The target was a density of 2.058 g/cm³, within 0.200 g/cm³. The candidates were 9 crystals of space group I4/mmm. I calculated one at a time, with r2SCAN in VASP 6.6.1.

The table lists the mean atomic mass of each candidate. These values were known beforehand.

```
candidate   mean atomic mass (u)
Mg2CdO3                       35
KAg2BN2                       49
Sr3Hf2O7                      61
ZnSn4Te5                     118
ScAu2                        146
HfNi2Si2                      70
HfCd3                        129
ZnPb2TeSe2                   128
KN2                           22
```

For crystals of space group I4/mmm, earlier results show a clear trend. A higher mean atomic mass usually means a higher density. So I picked candidates with that in mind.

1. ZnSn4Te5 came first, with a result of 6.349 g/cm³.
2. That is too high, so I picked a crystal with a lower mean atomic mass: Sr3Hf2O7, at 61 u. It gave 6.934 g/cm³.
3. That didn't follow the rule. The result for Sr3Hf2O7 moved away from the target, so more than mean atomic mass matters here. I kept going. Since the result is too high, we moved to a lower mean atomic mass and calculated KN2 (22 u), obtaining 2.039 g/cm³.

That matches 2.058 g/cm³ within the tolerance. This is the one. It took three runs.